# Which pressure yields the wanted mean nearest-neighbour distance in NbP (I4_1md)

Which pressure gives NbP (I4_1md) a mean nearest-neighbour distance of 2.5071 Å? A deviation of up to 0.0010 Å is accepted. The mean nearest-neighbour distance is calculated with PBEsol in VASP 6.6.1. Only 0, 2.5, 5 and 7.5 GPa are open to calculation.

At 0 GPa, the result is 2.5180 Å. The value so far is too high. Since pressure usually brings the atoms closer together, the next setting is 5 GPa. It gives 2.4974 Å. By a linear estimate, the target lies at about 2.6 GPa. The closest available setting is 2.5 GPa, and it gives 2.5069 Å. Close enough to the target of 2.5071 Å. The search ends after three runs.